### Finding the biaxial strain in the (0001) plane that gives MgCN2 (R-3m) the wanted Poisson's ratio

For MgCN2 (R-3m), we search for the biaxial strain in the (0001) plane that gives a Poisson's ratio of 0.3704, with a tolerance of 0.0020. The calculations use PBEsol in Quantum ESPRESSO. You can pick from -1.2, 0, +1.2 and +2.4 %, and no other settings are possible for the runs.

Our starting point is 0 %, with a result of 0.3845.

That is too high. One run does not tell us which way to go, so we make a second run at +2.4 %, which gives 0.3598.

From the last two runs, a linear estimate puts the target at roughly +1.4 %. We run at +1.2 %, as close as we can get, and obtain 0.3714.

That is close enough to 0.3704, and the search ends after three runs.